**Using the share of Mo replaced by Pb to reach a target lattice parameter a for TaMo5 (Cmmm)**

In this example, the question is at which share of Mo replaced by Pb the lattice parameter a of TaMo5 (Cmmm) reaches 4.586 Å, within 0.005 Å. To answer it, we run calculations with PBE in Quantum ESPRESSO. You cannot pick any value you like here. Runs are possible at 0, 5, 10 and 20 %, and at no other settings.

At 5 %, the first run comes out at 4.546 Å.

Since the result is too low and a single run cannot show the direction, we try 0 % next, which gives 4.503 Å.

Next, we draw a straight line through the last two points. It meets the target near 9.7 %, so we run at 10 %, the closest setting, and get 4.583 Å.

Since this lies within the tolerance, no further runs are needed.